Objective: find the pressure at which the mean nearest-neighbour distance of TaNbN2 (Pmmn) reaches 2.191 Å within 0.001 Å. Each run is a PET-MAD-S 1.6 calculation in UPET. Runs are available only at the following settings: 0, 2.5, 5 and 10 GPa.

The first run is made at 5 GPa and gives 2.179 Å. The current result is too low. It is known that pressure usually brings the atoms closer together. Accordingly, 2.5 GPa is chosen next. Result: 2.185 Å. A straight line through the two most recent results crosses the target at approximately 0.0 GPa. Calculated at 0 GPa: 2.191 Å. The result agrees with the target of 2.191 Å within the tolerance. The search is complete after three runs.